### Search over biaxial strain in the (001) plane for the volume per atom of ZrNbPb2O6 (P4/mmm)

Which biaxial strain in the (001) plane brings the volume per atom of ZrNbPb2O6 (P4/mmm) to 14.2 Å³, within 0.1 Å³? PBE calculations in VASP 6.6.1 are made at several settings to find out. The available settings are limited to -4.5, -3, -1.5 and 0 %.

At -4.5 %, the first result is 13.4 Å³. So far the value was too low. The next setting, -3 %, lies on the side indicated by the fact that stretching a crystal usually gives it more volume. Its result was 13.6 Å³. Still short of the target after a step in the right direction, the search moves on to 0 %: 14.2 Å³. The target of 14.2 Å³ is met within the tolerance, and the search is complete.